Aim: among 12 crystals that contain potassium, find one with a minimum direct gap of 5.31 eV, within 0.20 eV. Candidates are calculated one by one with PBE in the unnamed code. From earlier calculations, the candidates have the following values of formation energy.

| candidate | structure | formation energy (eV/atom) |
|---|---|---|
| KScF4 | I-4m2 | -3.4607 |
| KNaH2S2 | Pm | -0.7121 |
| KIn2AgTe4 | I-4 | -0.4186 |
| K4NbSbO6 | P3 | -1.8127 |
| K2Au2GeSe4 | Fddd | -0.6417 |
| KGaF4 | I-4m2 | -2.6650 |
| KTi2BiO6 | Fm-3m | -2.3189 |
| KCaCO3F | P-6m2 | -2.4566 |
| KTaBi2O6 | P4mm | -1.7805 |
| KBe2BO3F2 | R32 | -2.8341 |
| K2SnPbBr6 | P4/mmm | -1.2438 |
| K2Cd2I3Cl3 | P-4m2 | -1.2022 |

Earlier results suggest a rule for crystals that contain potassium. Those with a higher formation energy mostly show a smaller minimum direct gap, and the next candidate is picked accordingly.

Starting with KBe2BO3F2, the result is 6.02 eV.

That is too high, so next comes a crystal with a higher formation energy: KCaCO3F, at -2.4566 eV/atom. It gives 4.37 eV.

A straight line through the last two results puts the target at a formation energy of about -2.6717 eV/atom. Of those left, KGaF4 comes nearest (-2.6650 eV/atom) and gives 5.25 eV.

This crystal is the one sought. The search is complete after three runs.